Target: a volume per atom of 28.31 Å³ for GeSn (zinc blende), tolerance 0.10 Å³. Variable: pressure. Calculations: PBE in the unnamed code. Runs are available only at the following settings: 0, 1.5, 3, 4.5 and 6 GPa.

Run 1 at 0 GPa: 30.03 Å³. Value so far: too high. Known behaviour: pressure lowers the volume per atom. Next setting: 3 GPa, result 28.34 Å³. This is within tolerance of the target, and the search ends.